Calculations with WC in FLEUR are used to find the thickness of a film with (001) faces at which MgO (rock salt) has a band gap of 3.84 eV, within 0.01 eV. All structures had previously been relaxed using r2SCAN. Only the settings 6.3, 8.4, 10.5 and 12.6 Å are available for runs.

A value of 3.87 eV results from the initial run at 12.6 Å. The first run was made at one end of the available settings, and its value was too high. Only settings on one side remain, so 10.5 Å was run next. It gave 3.84 eV. This is within the tolerance, and the search ends after two runs.